Matching a given transverse speed of sound among crystals of space group P-31m

Which of 13 crystals of space group P-31m has a transverse speed of sound of 1.85 km/s, within 0.05 km/s? To answer this, the transverse speed of sound is computed for each candidate in turn, with PET-OMAD-S in UPET. For each candidate, the mean atomic mass is known in advance. The values are:

| candidate | mean atomic mass (u) |
|---|---|
| SrSb2O6 | 47.46 |
| Li2HfF6 | 34.04 |
| PbAs2O6 | 50.34 |
| PbSb2O6 | 60.75 |
| Li2ZrF6 | 24.34 |
| HgAs2O6 | 49.60 |
| BaW2O6 | 66.78 |
| AuPd2Te6 | 130.60 |
| Nb2PbO6 | 54.33 |
| CaTa2O6 | 55.33 |
| MgSn2Br6 | 82.35 |
| W2C | 126.56 |
| Ta2PbO6 | 73.90 |

In selecting candidates, use was made of the observation that crystals of space group P-31m with a higher mean atomic mass mostly have a lower transverse speed of sound, according to earlier results. The first candidate is PbAs2O6, with a calculated transverse speed of sound of 2.91 km/s. This result is too high, so a crystal with a higher mean atomic mass is taken next: W2C, with 126.56 u. It gives 2.81 km/s. The value exceeds the target. The next candidate therefore has a higher mean atomic mass: AuPd2Te6, at 130.60 u, which gives 1.83 km/s. This crystal is therefore the one sought.